Among 10 films that contain oxygen, one with an electron affinity of 4.7 eV, within 0.1 eV, was sought. Each candidate was calculated in turn with LAK in VASP. All crystal structures came from an earlier relaxation with PBE.

The band gap of each candidate was known from earlier calculations and is listed below.

```
candidate       crystal structure    film  band gap (eV)
SiGeO4(010)                  Cmmm  15.5 Å            2.8
MgV2O6(010)                  C2/m   6.9 Å            3.2
ZrO2(100)                P4_2/nmc   9.1 Å            3.4
Al2O3(0001)                  R-3c   8.7 Å            5.4
LaSbSe2O(100)              P4/nmm   8.1 Å            1.1
BaSeO4(100)                  Pnma   9.2 Å            4.3
Y2Si3N4O3(100)            P-42_1m  11.5 Å            2.1
GeO2(001)                P4_12_12   5.5 Å            2.6
LiAlO2(001)              P4_12_12   9.4 Å            4.4
Mg2SO(110)                 P4/mmm  19.4 Å            3.9
```

In earlier results for films that contain oxygen, those with a larger band gap mostly had a smaller electron affinity, and this trend guided the search. The first candidate was Al2O3(0001), with an electron affinity of 1.6 eV. To raise the value, a smaller band gap was needed. SiGeO4(010), with a band gap of 2.8 eV, came next and gave 5.3 eV. A linear estimate from the last two results placed the target near a band gap of 3.2 eV. The closest remaining candidate was MgV2O6(010), at 3.2 eV, which gave 4.7 eV. With this, the crystal matching 4.7 eV had been found, after three runs.